Goal: find the biaxial strain in the (001) plane at which the strain normal to the plane of GaBAs2 (P-4m2) equals 1.3 % to within 0.1 %. Method: PBE calculations in VASP 6.6.1. Only the following settings can be used in a run: -2, -1, +1 and +2 %.

The first run, at +1 %, gives -0.6 %. At this point the result is too low. It is known that a crystal that is stretched in a plane usually gets thinner across it. Applying this, the next setting is -2 %, and the run gives 1.3 %. This is within the tolerance, so the search ends.